Task: find which of 11 films with (11-20) faces has a surface energy of 1.22 J/m², within 0.06 J/m². Surface energy calculated one candidate at a time with PBE in VASP. From earlier calculations, mean nearest-neighbour distance is already available for each candidate:

| candidate | crystal structure | film | mean nearest-neighbour distance (Å) |
|---|---|---|---|
| AlCuAg(11-20) | R3m | 4.3 Å | 2.54 |
| Al2O3(11-20) | R-3 | 9.7 Å | 1.82 |
| Li2NbSbO6(11-20) | R-3 | 10.4 Å | 1.94 |
| SrAu2(11-20) | P6/mmm | 12.0 Å | 2.95 |
| TiSiC2(11-20) | P3m1 | 8.0 Å | 1.90 |
| LiBC(11-20) | P6_3/mmc | 8.2 Å | 1.75 |
| BaMg2P2(11-20) | P-3m1 | 8.8 Å | 2.68 |
| Al4GaSbAs4(11-20) | R3m | 4.1 Å | 2.45 |
| GaAlN2(11-20) | P3m1 | 4.8 Å | 1.85 |
| GaInN2(11-20) | P3m1 | 8.5 Å | 1.98 |
| PtTe2(11-20) | CdI2 type | 4.1 Å | 2.59 |

The choice of candidates relies on earlier results for films with (11-20) faces, in which a larger mean nearest-neighbour distance has mostly come with a lower surface energy.

Start with Al4GaSbAs4(11-20): 0.48 J/m². Below target, so smaller mean nearest-neighbour distance next: GaInN2(11-20), mean nearest-neighbour distance 1.98 Å, gives 1.19 J/m². This is the crystal sought. Search closed.